Calculations with r2SCAN in VASP 6.6.1 are used to determine the pressure at which the lattice parameter a of Li2Mn3GaO8 (R-3m) comes to 5.606 Å, within a tolerance of 0.008 Å. In answering it, we can draw only on calculations at 0, 4, 8, 12 and 16 GPa, the settings at which runs are possible.

Starting at 0 GPa, we obtain 5.701 Å. The result up to this point is too high. It is known that pressure usually shortens the lattice parameters, so the setting has to be shifted accordingly, and with 8 GPa the calculation gives 5.610 Å. That is within the tolerance around the target of 5.606 Å, which brings the search to an end.